Screening of crystals that contain oxygen for a target elastic constant C11

From a set of 11 crystals that contain oxygen, a crystal with an elastic constant C11 of 214.78 GPa, within 9.00 GPa, is to be found by successive WC calculations with SIESTA 5.4.2. Values of the formation energy from earlier calculations are given below for all candidates.

| candidate | structure | formation energy (eV/atom) |
|---|---|---|
| HgSO4 | F-43m | -0.76 |
| HfGeO4 | I-4m2 | -2.54 |
| Sn2SeO3 | R-3m | -1.24 |
| Sr3SnO | Pm-3m | -1.75 |
| BaSnO3 | cubic perovskite | -2.33 |
| SrSb2O6 | P-31m | -1.91 |
| BaZrO3 | cubic perovskite | -3.54 |
| Cu7AgO4 | R-3m | -0.36 |
| MgO | zinc blende | -2.67 |
| Sr2ZrPbO6 | P4/mmm | -2.56 |
| Sr3ZrTi2O9 | P-3m1 | -3.44 |

In previous results for crystals that contain oxygen, the formation energy and the elastic constant C11 tend to move in opposite directions, so a higher formation energy is taken to indicate a lower elastic constant C11 when candidates are selected. A value of 322.92 GPa is obtained for BaZrO3, the first candidate. The value exceeds the target, so a candidate with a higher formation energy is chosen. For BaSnO3 (-2.33 eV/atom), 282.52 GPa is obtained. As the result is too high, Sr3SnO is calculated next, its formation energy of -1.75 eV/atom being higher. It yields 102.61 GPa. Linear estimation based on the last two results indicates a formation energy of roughly -2.11 eV/atom. The candidate nearest to this, SrSb2O6 at -1.91 eV/atom, results in 214.42 GPa. This result is within the tolerance, so this crystal was identified as the one sought.